Locating the pressure that yields the required volume per atom in GaCo4AuS8 (F-43m)

Runs with PET-OMat-S in UPET are used to determine the pressure at which GaCo4AuS8 (F-43m) has a volume per atom of 15.751 Å³, within 0.050 Å³. Runs can be carried out at 0, 2, 4 and 8 GPa, and nowhere in between.

At 0 GPa, the first calculation gives 16.308 Å³. At this stage the result is too high. It is known that pressure lowers the volume per atom, so the search moved to 2 GPa, which gave 16.021 Å³. The last two runs, joined by a straight line, reach the target at approximately 3.9 GPa. The next run is therefore at 4 GPa, which gives 15.760 Å³. This meets the target within the tolerance, so the search is complete after three runs.